Target: a mean nearest-neighbour distance of 2.450 Å for Al5GaAs6 (Pmm2), within 0.001 Å. Setting: pressure. Method: PBEsol in GPAW. For this, the options are 0, 0.5, 1 and 2 GPa, with nothing outside that list.

The first run, at 0 GPa, gives 2.461 Å.
1 GPa comes next, because the value is too high and pressure usually brings the atoms closer together. This run gives 2.450 Å.
This result is within tolerance, and the search is done.